The search covers 14 crystals of four elements. Sought: a refractive index of 2.234 within 0.030, calculated with r2SCAN in the unnamed code, one candidate per run. Candidates and their band gap from prior calculations:

```
candidate    structure  band gap (eV)
SiGe4SnN8           Pm          2.415
NaTi2BiO6           R3          3.091
SiGeSn2O8        I-4m2          2.517
CdSbS2Br          C2/m          1.861
Na3SbSe2S2        Fmm2          1.867
Cd2PbSe2S        I-4m2          1.427
Mg2SiSnN4           Pc          2.744
Al3GaHg2Se4         Cm          1.746
Ca2AuBrO2         R-3m          3.253
Al3Ga2AsP4         R3m          1.734
SiGe3N4O2           P1          3.906
TaCuAg2Te4       P-42m          1.355
Y2ScCu3O6         C2/m          2.737
MgSnB2O6           R-3          4.681
```

Among crystals of four elements, those with a larger band gap have mostly had a lower refractive index in earlier results. The choice follows this trend. Run 1: Ca2AuBrO2. Result 2.008. Being below the target, this result points to a crystal with a smaller band gap. SiGeSn2O8, whose band gap is 2.517 eV, gives 1.955. The value for SiGeSn2O8 went the wrong way. The band gap is evidently not the only factor. Since the value is below the target, Al3Ga2AsP4 follows, with its smaller band gap of 1.734 eV. It gives 2.889. A straight line through the last two results puts the target at a band gap of about 2.283 eV. Nearest among those left: SiGe4SnN8 (2.415 eV), giving 2.209. That matches the target within tolerance. The search ends with this crystal.